Searching crystals that contain phosphorus for a target density

We screen 14 crystals that contain phosphorus for a density of 11.4 g/cm³, with a tolerance of 0.2 g/cm³. Each calculation uses WC in GPAW and treats a single candidate.

The following table gives the known mean atomic mass for all candidates.

```
candidate  structure  mean atomic mass (u)
In3Sb2P        I-4m2                103.16
GaInAsP         P3m1                 72.61
Mo6As5P        P-62m                 81.77
TaP          WC type                105.96
MgP4          P2_1/c                 29.64
MgAs2P2       P2_1/c                 47.22
Ga2AsP         P-4m2                 61.34
Ga5As4P          I-4                 67.93
In4SbP3        P-43m                 84.25
In2SbP          P3m1                 95.59
InB3P4         P-43m                 33.89
GaP         wurtzite                 50.35
Ga2AsP           R3m                 61.34
Ga2BAsP2       I-4m2                 47.85
```

Previous results on crystals that contain phosphorus indicate that the density is mostly higher where the mean atomic mass is higher. The search relies on this trend.

We compute GaP first and obtain 4.1 g/cm³. The result is too low. We therefore pick a crystal with a higher mean atomic mass: In3Sb2P, at 103.16 u. It gives 5.5 g/cm³. Since the value is below the target, we try TaP, with a higher mean atomic mass of 105.96 u. This gives 11.3 g/cm³. The target, 11.4 g/cm³, is thus met by this crystal. In total the search took three runs.